Task: find the pressure that gives ZrTi6PtSi8 (Pm) a volume per atom of 14.2 Å³, within 0.1 Å³. The answer comes from PET-OMAD-S calculations done in UPET. Only 0, 2.5, 5 and 7.5 GPa are possible as settings for the runs.

The search starts at 0 GPa. The result is 14.9 Å³.

The current result is too high, and pressure lowers the volume per atom. The search therefore continues with 5 GPa, which gives 14.4 Å³.

Drawing a straight line through the last two results puts the target near 7.0 GPa. The next run is at 7.5 GPa, the nearest setting available, and gives 14.2 Å³.

This result is close enough to the target, so no further run is needed.